# Thickness of a film with (111) faces as a control on the band gap of K2PdCl6 (Fm-3m)

We ask at which thickness of a film with (111) faces the band gap of K2PdCl6 (Fm-3m) reaches 1.70 eV, within 0.01 eV, and answer this with calculations using r2SCAN in VASP 6.6.1. We take the geometries from an earlier relaxation with PBE. We restrict the runs to 5.7, 11.5, 17.2 and 23 Å, and no intermediate settings are computed.

The first run, at 17.2 Å, gives 1.46 eV. This is too low, and a single run does not show which way to go, so a second run follows at 11.5 Å. It gives 1.53 eV. A further step in the same direction, to 5.7 Å, follows and gives 1.70 eV. This is within the tolerance of the target value, so the search ends.